**Finding the strain along [0001] under uniaxial stress that gives ZnS (P3m1) a chosen minimum direct gap**

At which strain along [0001] under uniaxial stress does ZnS (P3m1) reach a minimum direct gap of 2.145 eV, within 0.004 eV? We answer this with PBE calculations in GPAW. The structures had been relaxed beforehand with PBEsol. Only the settings -3.6, -2.4, -1.2 and 0 % are available for runs.

A first run at 0 % returns 2.232 eV. Starting from an extreme setting left just one direction open once the first value proved too high. Next in line is -2.4 %, which yields 2.183 eV. Linearly, the last two runs point to about -4.3 %. Running at -3.6 %, the nearest available, yields 2.148 eV. Since this falls within the tolerance, no further run is needed.